We want to know at which biaxial strain in the (100) plane the mean nearest-neighbour distance of Mg2Cd3HgTe6 (Cm) comes to 2.8608 Å, allowing 0.0010 Å either way. MACE-MPA-0 calculations in MACE will tell us. The settings you can choose from are 0, +1, +2 and +3 %, and nothing in between can be run.

Starting at 0 %, we obtain 2.8477 Å. The current value is too low. We know that stretching a crystal usually moves its atoms apart. That points to +2 % as the next setting, and it gives 2.8611 Å.

We are within the tolerance now, so the search stops here after two runs. For exactly 2.8608 Å, interpolating between the runs gives a setting of about +1.96 %.